The question is which of 10 films with (11-20) faces reaches an ionisation energy of 5.073 eV, give or take 0.040 eV. Each candidate gets its own PBE calculation in GPAW 26.7.0.

For each candidate, the band gap is already known from earlier calculations, as shown in the table.

| candidate | crystal structure | film | band gap (eV) |
|---|---|---|---|
| MgPbSeS(11-20) | R3m | 4.0 Å | 2.483 |
| Cd3TeSeS(11-20) | P3m1 | 4.4 Å | 1.966 |
| In2SbP(11-20) | – | 9 Å, Sb at the surface | 0.858 |
| AlGa2AsP2(11-20) | P3m1 | 9.8 Å | 0.962 |
| Mg2ZnCdO4(11-20) | P3m1 | 6.7 Å | 1.732 |
| SrCuP(11-20) | P6_3/mmc | 4.1 Å | 0.894 |
| Al2GaSb2As(11-20) | P3m1 | 6.4 Å | 0.200 |
| CdHgTeSe(11-20) | P3m1 | 11.4 Å | 0.871 |
| SiGe(11-20) | P3m1 | 8.0 Å, H-capped | 1.216 |
| ZnHgS2(11-20) | R3m | 8.1 Å | 1.386 |

In films with (11-20) faces, the trend from earlier results is that the ionisation energy is mostly higher where the band gap is larger. We'll let that guide the choice.

Our first calculation is for ZnHgS2(11-20), and it gives 5.922 eV. Since the result is above the target, we pick In2SbP(11-20) with its smaller band gap of 0.858 eV. That gives 4.867 eV. Fitting a straight line through the last two results, we'd want a band gap of roughly 0.961 eV. AlGa2AsP2(11-20) comes closest among the rest at 0.962 eV. It gives 5.322 eV. Too high. Next is CdHgTeSe(11-20), whose band gap is smaller at 0.871 eV, and it gives 5.255 eV. If you put the results so far next to the rule that guided the search, the window for band gap is 0.858 eV to 0.871 eV. That's where the crystal we're after should be. The trouble is that none of the remaining candidates lands there. Our nearest result is for CdHgTeSe(11-20): 5.255 eV.